A value of the strain along [100] under uniaxial stress is sought for which Ba2NbGaO6 (P4/mmm) has a volume per atom of 13.749 Å³, within 0.006 Å³. The volume per atom is calculated with MACE-MPA-0 using MACE 0.3.16. No settings other than -2.4, -1.6, -0.8 and 0 % are available for runs.

Starting at 0 %, the calculation yields 13.875 Å³. So far the value is too high. It is known that stretching a crystal usually gives it more volume, and the search is therefore moved to −0.8 %, where 13.831 Å³ results. The last two runs, joined by a straight line, put the target at roughly −2.29 %. The run is made at −2.4 %, the nearest available setting, and gives 13.749 Å³. Agreement with the target within the tolerance is reached, and the search is closed, three runs having been made.